**Search of crystals of space group F-43m for a set value of effective hole mass**

Which of 10 crystals of space group F-43m has an effective hole mass of 0.95 mₑ, within 0.03 mₑ? To answer this, the effective hole mass is calculated for one candidate at a time with PBEsol in VASP 6.6.1. The following table lists the band gap of the candidates, drawn from calculations carried out earlier.

\begin{tabular}{lr}
\hline
candidate & band gap (eV) \\
\hline
Al6GaBP8 & 1.024 \\
Li2CuSb & 0.462 \\
Li5PO & 0.746 \\
MgZnAl4Se8 & 1.595 \\
MgZnAl4S8 & 2.406 \\
SrTiGaIr & 0.396 \\
Ga4CdSnO8 & 0.492 \\
MgSc4CdO8 & 3.533 \\
MgZnAl4Te8 & 0.622 \\
MgZnAl4O8 & 4.420 \\
\hline
\end{tabular}

In earlier results for crystals of space group F-43m, a larger effective hole mass was mostly found where the band gap was larger. This relation, limited to crystals of space group F-43m, is used to select candidates. The first candidate is SrTiGaIr, with an effective hole mass of 0.40 mₑ. Since the result falls short of the target, MgZnAl4S8 is chosen next for its larger band gap of 2.406 eV. Its value is 0.69 mₑ. A linear estimate based on the last two results puts the required band gap at about 4.208 eV. The nearest candidate left is MgZnAl4O8, with 4.420 eV, and the calculation gives 1.07 mₑ. The last two results, taken on a straight line, point to a band gap of about 3.784 eV. Of those still untried, MgSc4CdO8 (3.533 eV) lies closest, and it gives 1.06 mₑ. Summary of the unsuccessful search: according to the rule used and the results to date, the required band gap lies between 2.406 eV and 3.533 eV. No candidate left untried falls in that range. Closest value: 1.06 mₑ, obtained for MgSc4CdO8.